## Adjusting biaxial strain in the (001) plane to reach a given density in Zr2SiGeS2 (P-4m2)

For Zr2SiGeS2 (P-4m2), the biaxial strain in the (001) plane giving a density of 5.56 g/cm³, within 0.01 g/cm³, is located through PBEsol calculations in VASP. The available settings are limited to -1.6, -0.8, 0, +0.8 and +1.6 %. No other values can be run.

At -0.8 %, the result is 5.75 g/cm³. The current value is too high, and stretching a crystal usually lowers its density. The search therefore moves to 0 %. The result there is 5.68 g/cm³. A straight line through the last two runs reaches the target near +1.37 %. The nearest available setting, +1.6 %, gives 5.55 g/cm³. The result lies within the tolerance, and no further runs are needed.